Using the unnamed code at the r2SCAN level, we calculate the Debye temperature of 9 crystals of two elements one at a time until a value of 520.95 K, within 10.00 K, is found.

For each candidate, the volume per atom is already available from earlier calculations and is reported below.

| candidate | volume per atom (Å³) |
|---|---|
| WO3 (P4/nmm) | 13.939 |
| Li5Zr2 (R-3m) | 20.068 |
| Th3Sc (Cu3Au type) | 30.706 |
| MgB2 (P6/mmm) | 9.549 |
| TaRh3 (Cu3Au type) | 14.420 |
| Ga2Au (CdI2 type) | 17.920 |
| IrPb (NiAs type) | 21.011 |
| WMo3 (P2/m) | 15.712 |
| ZrAg (P4/mmm) | 19.605 |

Among crystals of two elements, previous calculations show that a larger volume per atom generally accompanies a lower Debye temperature. The selection is informed by this correlation.

For the first candidate, Ga2Au, the calculated Debye temperature is 178.09 K.

Since the result lies below the target, the next candidate should have a smaller volume per atom. The choice is MgB2 (9.549 Å³), giving 1068.42 K.

From a linear estimate through the last two points, the target should lie at a volume per atom of approximately 14.696 Å³. We therefore calculate TaRh3 (14.420 Å³), the nearest remaining candidate, obtaining 463.95 K.

Joining the two most recent results with a straight line indicates a volume per atom of roughly 13.961 Å³. WO3, at 13.939 Å³, is the closest remaining choice and returns 516.84 K.

Agreement with 520.95 K is achieved within the tolerance, identifying this crystal as the one sought.